Finding a crystal with a chosen transverse speed of sound among crystals of space group I-4m2

We have 12 crystals of space group I-4m2, and we want to find one with a transverse speed of sound of 4.2 km/s, within 0.1 km/s. The transverse speed of sound is calculated with LDA in VASP, one candidate at a time.

The table below lists the mean atomic mass of each candidate, which is already known:

| candidate | mean atomic mass (u) |
|---|---|
| LuTaO4 | 70.0 |
| Mg2CdHg2Se5 | 95.7 |
| YTaSi2O8 | 37.8 |
| LuTaSi2O8 | 45.0 |
| Ga3As2P | 65.0 |
| TaAlO4 | 45.3 |
| In3As2P | 87.5 |
| TaSi2C3 | 45.5 |
| SiGe9 | 68.2 |
| Hf2SiSnO8 | 52.6 |
| ZrGeO4 | 38.0 |
| TiWO4 | 49.3 |

Earlier results for crystals of space group I-4m2 show that those with a higher mean atomic mass mostly have a lower transverse speed of sound. We can use this to guide our choice among the candidates. The first candidate is ZrGeO4. Its transverse speed of sound comes out as 3.3 km/s. Too low. So the next pick has a lower mean atomic mass. YTaSi2O8, with 37.8 u, gives 4.2 km/s. This matches the target of 4.2 km/s, so this crystal is the one we were looking for. The search took two runs.